Finding the shear strain between [0001] and [1-100] that gives Ge (P6_3/mmc) the mean nearest-neighbour distance I want

Which shear strain between [0001] and [1-100] brings the mean nearest-neighbour distance of Ge (P6_3/mmc) to 2.4510 Å, within 0.0005 Å, can be answered with N12 calculations in VASP, and that is what was done here. The calculations can only be done at 0, +1.5, +3 and +4.5 %, not at values in between.

At 0 %, the first result is 2.4534 Å.

The first run used the setting at the very end of the range, and its result was too high, so the search continued with the settings on the only side left, beginning with +1.5 %. It gave 2.4508 Å. That meets the target within the tolerance, so we can stop here.